**Crystals of space group I-43m: selection by volume per atom**

Which of 10 crystals of space group I-43m has a volume per atom of 16.3 Å³ within 1.0 Å³? Candidates calculated in turn with PBE using VASP 6.6.1. Listed below: candidates and mean atomic mass (known beforehand).

```
candidate  mean atomic mass (u)
Ti4B                         40
ZnS                          49
WSe4                        100
Zr4Si3                       64
Be3AgS4                      33
Ba4Er                       143
C4S                          16
WTe4                        139
P4C                          27
NiGe3O4                      43
```

The choice of candidates relies on earlier results for crystals of space group I-43m, in which a higher mean atomic mass has mostly come with a larger volume per atom.

Ba4Er first. Result 64.1 Å³.

Too high, so the search moves to a lower mean atomic mass. C4S, with 16 u, gives 8.9 Å³.

From the last two results, linearly, target at mean atomic mass ≈ 33 u. Be3AgS4 comes closest with 33 u and gives 14.7 Å³.

Estimate by straight line: mean atomic mass ≈ 38 u. Next Ti4B (40 u): 15.8 Å³.

This crystal fits. No further candidates checked.